Among 14 crystals that contain hydrogen, we look for a transverse speed of sound of 2.33 km/s. A deviation of up to 0.08 km/s is accepted. Candidates are calculated one by one with PET-OMAD-S, using UPET 0.3.1. Here is the volume per atom for each candidate, taken from earlier calculations.

```
candidate,structure,volume per atom (Å³)
Sr4H4Br3Cl,I4mm,20.3
BeH2,P3_121,7.3
Sr2HgH6,I4/mmm,12.4
SrAl2H2,P-3m1,16.0
MgZrH6,R-3m,6.8
Na4H3F,Pm-3m,13.4
Li4HI3,Pm-3m,23.3
RbH,rock salt,26.1
Li4HCl3,Pm-3m,15.0
SrIn2H2,P-3m1,18.7
BaScGeH,P-6m2,22.1
K2HCl,R-3m,26.6
RbKH2,P4/mmm,24.2
Ca3Ga3GeSn2H3,R3,18.6
```

For crystals that contain hydrogen, a larger volume per atom mostly means a lower transverse speed of sound. We use this to choose the next candidate. We start with Sr4H4Br3Cl. The result is 2.24 km/s. This is too low. So the next crystal should have a smaller volume per atom. We take SrIn2H2, with volume per atom 18.7 Å³. It gives 2.04 km/s. For SrIn2H2, the value moved the wrong way. The volume per atom alone does not decide the result. We continue. Since the result is too low, we choose a crystal with a smaller volume per atom. This is SrAl2H2, at 16.0 Å³. Its result is 3.41 km/s. A straight line through the last two results reaches the target at a volume per atom near 18.1 Å³. The closest candidate still left is Ca3Ga3GeSn2H3 (18.6 Å³), which gives 2.38 km/s. This meets the target. Ca3Ga3GeSn2H3 gives 2.38 km/s. The search took four runs.